## Finding the pressure at which GaIn2BN4 (Cm) reaches a target lattice parameter c

Goal: find the pressure that gives GaIn2BN4 (Cm) a lattice parameter c of 5.47 Å, to within 0.01 Å. Method: PET-OMAD-S in UPET. Only 0, 2, 4 and 6 GPa can be used as settings.

First run: 0 GPa. Result: 5.53 Å. The value so far is too high. Since pressure usually shortens the lattice parameters, the next setting is 2 GPa. It gives 5.51 Å. From the last two runs, a linear estimate gives about 6.0 GPa. The closest setting we can use is 6 GPa. This gives 5.47 Å. That is close enough to 5.47 Å. We stop here.

Below are all the runs from above. They appear in the order in which they were made.

| pressure (GPa) | c (Å) |
|---|---|
| 0 | 5.53 |
| 2 | 5.51 |
| 6 | 5.47 |